**Determination of the biaxial strain in its plane yielding a specified maximum zone-centre phonon frequency without LO shift for MoTeS (single layer)**

Calculations with LDA in CP2K were used to find the biaxial strain in its plane at which MoTeS (single layer) attains a maximum zone-centre phonon frequency without LO shift of 412.6 cm⁻¹, within 1.0 cm⁻¹. No settings other than -1.5, 0, +1.5 and +3 % can be used in the calculations.

A first run was made at 0 % and gave 420.4 cm⁻¹. The result exceeds the target. Since one run cannot indicate the direction, a further run was made at +1.5 %, which yielded 412.2 cm⁻¹. The target of 412.6 cm⁻¹ was thus met within the tolerance, and no further runs were made.